A target mean nearest-neighbour distance for Cd3Ag3Sn2 (Pmm2): search over the shear strain between [001] and [100]

The shear strain between [001] and [100] is sought at which the mean nearest-neighbour distance of Cd3Ag3Sn2 (Pmm2) reaches 2.893 Å, within 0.001 Å. This is answered by calculations with PBEsol in VASP. The runs are limited to 0, +0.75, +1.5 and +2.25 %.

A first run at 0 % gives 2.902 Å. Too high a value was returned by the first run. That run had been made at an extreme setting. For this reason the remaining candidates all lie on one side, and +1.5 % is taken next. The result is 2.897 Å. A straight line through the last two runs reaches the target at about +2.70 %. The nearest available setting is +2.25 %. It gives 2.893 Å. This is within the tolerance, and the search ends.